### Crystals that contain arsenic: screening by maximum zone-centre phonon frequency without LO shift

For 10 crystals that contain arsenic, the maximum zone-centre phonon frequency without LO shift is not yet known. The crystal that reaches 755.9 cm⁻¹, within 20.0 cm⁻¹, is located by calculating the candidates successively with GFN1-xTB in tblite. The table below gives, for each candidate, the volume per atom obtained in earlier calculations.

| candidate | volume per atom (Å³) |
|---|---|
| Al3Ga2As5 (R3m) | 22.60 |
| Al2AsP (Pm) | 21.44 |
| Al5Ga2As7 (C2) | 22.32 |
| B4AsP3 (Amm2) | 12.25 |
| Al2In5As3P4 (R3m) | 25.02 |
| AlGa7Sb2As6 (Pm) | 24.90 |
| B3AsN2 (Cm) | 10.28 |
| Ga4As3P (R3m) | 23.60 |
| AlGa3InAs5 (R3m) | 23.76 |
| Al3Ga4As7 (Cm) | 22.98 |

Within crystals that contain arsenic, earlier calculations show that a lower maximum zone-centre phonon frequency without LO shift mostly accompanies a larger volume per atom. Candidates are chosen with this in mind. Al3Ga2As5 is calculated first and gives 359.1 cm⁻¹. The value lies below the target. The search therefore turns to B3AsN2, whose volume per atom of 10.28 Å³ is smaller, and obtains 1123.2 cm⁻¹. This is too high, so a crystal with a larger volume per atom is taken next: Al5Ga2As7, whose volume per atom is 22.32 Å³. It gives 346.9 cm⁻¹. Since the value is too low, B4AsP3 is calculated next, its volume per atom (12.25 Å³) being smaller. The result is 761.9 cm⁻¹. This crystal therefore meets the requirement, and the search ends.